Which of 10 crystals of space group P6_3/mmc has a basal-plane thermal expansion coefficient at 300 K of 5.4 ×10⁻⁶/K, within 0.3 ×10⁻⁶/K? We calculate the basal-plane thermal expansion coefficient at 300 K for one candidate at a time with PBEsol in VASP 6.6.1. The table below shows the shear modulus of each candidate, as found in earlier calculations.

<table>
<tr><th>candidate</th><th>shear modulus (GPa)</th></tr>
<tr><td>KNbS2</td><td>50</td></tr>
<tr><td>LiNbO2</td><td>110</td></tr>
<tr><td>LiNbS2</td><td>63</td></tr>
<tr><td>InAgO2</td><td>32</td></tr>
<tr><td>Li3As</td><td>32</td></tr>
<tr><td>NaNbS2</td><td>53</td></tr>
<tr><td>KZnSb</td><td>20</td></tr>
<tr><td>MoB2</td><td>226</td></tr>
<tr><td>SrAgP</td><td>40</td></tr>
<tr><td>CaSe</td><td>11</td></tr>
</table>

Earlier results for crystals of space group P6_3/mmc link the two properties: a higher shear modulus usually means a smaller basal-plane thermal expansion coefficient at 300 K. We use this to choose.

The first calculation, for CaSe, gives a basal-plane thermal expansion coefficient at 300 K of 9.8 ×10⁻⁶/K.

That is too high. So we take a crystal with a higher shear modulus: LiNbS2, at 63 GPa. It gives 7.8 ×10⁻⁶/K.

A linear estimate from the last two points gives a shear modulus of about 125 GPa. Of those left, LiNbO2 comes nearest, with 110 GPa. It gives 7.7 ×10⁻⁶/K.

The result exceeds the target, so a higher shear modulus is needed. MoB2 has 226 GPa and gives 4.0 ×10⁻⁶/K.

After four runs, no crystal reached the target of 5.4 ×10⁻⁶/K. The results and the search rule point to a shear modulus between 110 GPa and 226 GPa. None of the untried candidates falls there. The closest was MoB2, with 4.0 ×10⁻⁶/K.